### Which of the crystals that contain indium has the desired mean nearest-neighbour distance?

One at a time, 10 crystals that contain indium are examined with r2SCAN+rVV10 in the unnamed code to find a crystal whose mean nearest-neighbour distance comes to 2.7064 Å, within 0.0200 Å. The table below gives the known mean atomic mass of every candidate.

```
candidate,structure,mean atomic mass (u)
InTlS2,I4/mcm,96
GaIn2AsP2,Cc,73
InNi2Cu,P4/mmm,74
In2B4Sb3N3,P3m1,57
AlIn2P3,P3m1,58
In4CuPd,P4/mmm,105
Ba2VInO6,P4/mmm,54
ScInN2,P4/mmm,47
Ti2InN,P6_3/mmc,56
InGeSbS4,R3m,62
```

In crystals that contain indium, as earlier calculations show, a higher mean atomic mass mostly coincides with a larger mean nearest-neighbour distance. The search takes this tendency as its guide.

1. The search starts with InNi2Cu, which gives 2.5939 Å.
2. The last result lies below the target, which points to a crystal with a higher mean atomic mass. InTlS2, at 96 u, produces 2.7044 Å.

This crystal is therefore the one sought, and the search ends here.